Finding a crystal with a set volume per atom among crystals that contain vanadium

Among 14 crystals that contain vanadium, we looked for a volume per atom of 10.80 Å³ to within 0.40 Å³, calculating one candidate at a time with PBE in VASP.

We used the known mean atomic mass of the candidates, listed here.

```
candidate,mean atomic mass (u)
V2AgPd2Sb4 (I4/mmm),101.07
Ta3V (Cmmm),148.45
TiV4CN4 (P3m1),31.97
Hf2Ti2VN5 (R3m),57.37
V9CrGa4Fe2 (Pm),56.32
Ti3VW2N6 (Amm2),53.86
VMoB2 (I4_1md),42.13
Na2VPtO4 (C2/m),44.50
Zr3VCN3 (Amm2),47.33
V6Be15Cu8 (Fm-3m),32.73
TaV2MoS6 (R3),57.11
VMoN2 (P-3m1),43.73
NbVS4 (Cmmm),45.35
CeVO4 (I4_1/amd),42.51
```

Among crystals that contain vanadium, a higher mean atomic mass had mostly gone with a larger volume per atom in earlier results, and we chose candidates accordingly.

The search began with VMoN2. Its volume per atom was 9.42 Å³. Since the result was too low, we chose Ti3VW2N6, with a higher mean atomic mass (53.86 u). Its result was 9.63 Å³. The last two results, on a straight line, pointed to a mean atomic mass of about 110.30 u. Among those left, V2AgPd2Sb4 (101.07 u) was nearest. Its result was 21.62 Å³. Joining the last two results by a straight line gave a mean atomic mass of about 58.47 u. We took Hf2Ti2VN5, the nearest remaining candidate at 57.37 u, and got 10.29 Å³. The search was closed after four runs without finding a suitable crystal. To reach 10.80 Å³, the mean atomic mass would have had to lie between 57.37 u and 101.07 u, going by the rule and the results obtained. The untried candidates all fell outside this range. The closest value recorded was 10.29 Å³, for Hf2Ti2VN5.